Sought is the biaxial strain in the (001) plane at which CsCl (CsCl type) has a density of 3.640 g/cm³ (within 0.004 g/cm³). Calculations with revPBE in SIESTA are used for this. The runs are restricted to 0, +0.5, +1 and +1.5 %.

First, 0 % is tried. This gives 3.697 g/cm³. Because stretching a crystal usually lowers its density, a value that is too high indicates on which side the next setting should lie. The setting +1 % was taken and yielded 3.638 g/cm³. The result lies close enough to the target, and no further runs are needed. In total, two runs were made.